## Finding the share of Au replaced by Pt that gives ScAu (CsCl type) the wanted lattice parameter a

For ScAu (CsCl type), we look for the share of Au replaced by Pt at which the lattice parameter a comes to 4.6376 Å, allowing 0.0070 Å either way. We use PBEsol in Quantum ESPRESSO 7.5 for each calculation. Only the settings 0, 33.3, 66.7 and 100 % can be used for the runs, so we have to pick from this list.

We start at 33.3 % and get 4.6909 Å. The result is too high, but a single run does not show which way to move. A second run at 100 % gives 4.6043 Å.

A straight line through the last two runs reaches the target at about 74 %. The nearest setting available is 66.7 %, and it gives 4.6421 Å. This falls within the tolerance, so the search is finished.